Which pressure gives NiSi2 (fluorite) a maximum zone-centre phonon frequency without LO shift of 346.9 cm⁻¹, within 3.0 cm⁻¹? Runs with PBEsol in VASP 6.6.1 settle it. Runs are possible only at the following settings: 0, 4, 8, 12 and 16 GPa.

A run at 0 GPa yields 329.9 cm⁻¹. Starting at the extreme setting left a value that is too low. Every remaining setting lies on one side. The next run uses 8 GPa and gives 359.2 cm⁻¹. The last two results, joined by a straight line, hit the target at about 4.6 GPa. A run at 4 GPa, the nearest setting, gives 345.2 cm⁻¹. Close enough to the target. Search finished after three runs.